# Finding a crystal with a chosen electron affinity among films with (010) faces

Which crystal should we pick? The candidates are 14 films with (010) faces. The goal is an electron affinity of 1.48 eV, within 0.10 eV. We compute the electron affinity of each candidate separately, with PBEsol in VASP.

We already know the band gap of every candidate from earlier calculations. Here they are.

```
candidate,crystal structure,film,band gap (eV)
NaHO(010),P2_1/m,6.7 Å,2.7
AlGaS3(010),Cc,6.4 Å,2.2
Ga2InAsP2(010),Imm2,4.0 Å,1.2
MgZn2CdS4(010),Cm,7.8 Å,2.5
PdSeS(010),P2_1/c,5.7 Å,0.5
Zn2CdO3(010),Imm2,20.0 Å,0.5
CuAgS(010),Pnma,4.0 Å,2.4
TaCrO4(010),Cmmm,6.6 Å,0.5
InAlN2(010),Pmc2_1,11.5 Å,1.0
MgPbS2(010),Pmmn,8.5 Å,1.3
Sc2Al4Ga3N9(010),–,"14 Å, Sc at the surface",1.5
ZnHg2Te2S(010),Imm2,4.4 Å,1.0
In6AsP5(010),Cm,12.5 Å,0.9
Cd3HgTe4(010),Cm,9.2 Å,1.4
```

For films with (010) faces, past results show a trend. When the band gap is larger, the electron affinity is mostly smaller. We let this guide the search. Our first calculation is for In6AsP5(010). It gives 4.16 eV. Too high, so the next pick has a larger band gap. That is NaHO(010), at 2.7 eV, and it comes out at 1.44 eV. That is our crystal. In total we made two runs.